We looked for the biaxial strain in the (001) plane that brings the density of NiSi2 (fluorite) to 4.68 g/cm³ (tolerance 0.01 g/cm³), calculating with PBE in GPAW. The settings open to us are limited to -1.2, 0, +1.2 and +2.4 %.

A first calculation at 0 % yields 4.71 g/cm³. So far the result is too high, and stretching a crystal usually lowers its density. That points to +1.2 %, which gives 4.68 g/cm³. That meets the tolerance, and the search finishes after two runs.